The runs below seek the biaxial strain in the (0001) plane at which KLiNb2O6 (R3m) has a volume per atom of 15.55 Å³, within 0.04 Å³. All of them were carried out with r2SCAN in the unnamed code. Calculations in this data set can be run only at -1.6, -0.8, 0, +0.8 and +1.6 %, and no intermediate settings are available.

The search begins at +0.8 %, where the result is 15.76 Å³. The value so far was too high, and since stretching a crystal usually gives it more volume, the search moved to 0 %, which gave 15.55 Å³. That result lies close enough to the target of 15.55 Å³, and no further runs were needed.